Using LDA in VASP 6.6.1, we calculate the mean nearest-neighbour distance of 15 crystals that contain nickel one by one until we find a mean nearest-neighbour distance of 2.3608 Å within 0.0300 Å.

Below is the mean atomic mass of each candidate, known before the search starts.

| candidate | structure | mean atomic mass (u) |
|---|---|---|
| Ni2Cu5Pt3 | P2/m | 102.04 |
| InNi2Au | F-43m | 107.29 |
| CoNiSi2 | Pmn2_1 | 43.45 |
| CoNi3 | R-3m | 58.75 |
| CoNiSi4 | C2/m | 38.33 |
| MnCd2NiO4 | P3m1 | 50.31 |
| NiPd2Si6 | Immm | 48.89 |
| Na2NiAs2 | Cmcm | 50.90 |
| CoNiSiGe | Pmc2_1 | 54.59 |
| Fe3CoNi8 | P2/m | 58.00 |
| InNiSn | I4/mmm | 97.41 |
| FeCoNi2B4 | Pmm2 | 34.43 |
| NiIrSi2 | P4mm | 76.77 |
| AlNi2Ru | Heusler | 61.36 |
| VNiSi2Ge2 | F222 | 51.84 |

Among crystals that contain nickel, a higher mean atomic mass has so far mostly gone with a larger mean nearest-neighbour distance. This guides the choice of the next candidate. Starting with InNi2Au, we find a mean nearest-neighbour distance of 2.6335 Å. The value exceeds the target, so NiIrSi2, with a lower mean atomic mass of 76.77 u, comes next and gives 2.3401 Å. This crystal matches the target of 2.3608 Å, and the search ends after two runs.